**Finding the biaxial strain in the (0001) plane that gives Ba2LaTaO6 (R-3) the wanted band gap**

This search concerns Ba2LaTaO6 (R-3). We want the biaxial strain in the (0001) plane at which its band gap is 3.526 eV, within 0.020 eV. All runs use PBE in VASP 6.6.1. Only the settings 0, +1, +2 and +3 % can be used for the runs.

At +3 %, the first run gives 3.308 eV. The first setting was at the edge of the range. Its result is too low. The remaining settings all lie on one side of it. Next comes +1 %, which gives 3.538 eV. That meets the target of 3.526 eV. No more runs are needed.